At which biaxial strain in the (001) plane does the mean nearest-neighbour distance of Zr6Al2CO (C2/m) come to 2.4108 Å, within a tolerance of 0.0020 Å? To answer this, a series of PBEsol calculations was run in Quantum ESPRESSO. Calculations are available only at -1.2, 0, +1.2 and +2.4 %, so the answer can be given only in terms of these settings.

A first calculation at 0 % gives a value of 2.3898 Å. It is established that stretching a crystal usually moves its atoms apart. As the value found up to this point is too low, the search continued at +2.4 %, where the calculation gave 2.4100 Å. Since this agrees with the target of 2.4108 Å within the tolerance, no further runs are needed.